Calculations with PET-OMat-S in UPET are used to find the biaxial strain in the (001) plane at which the mean nearest-neighbour distance of GaP (zinc blende) equals 2.3933 Å within 0.0010 Å. Only the settings -1, 0, +1 and +2 % are available for calculation, and no values in between can be run.

At 0 %, the first calculation gives 2.3842 Å.

It is known that stretching a crystal usually moves its atoms apart. Because the current value is too low, the next run used +1 % and obtained 2.3932 Å.

This is within the tolerance. The search is complete after two runs.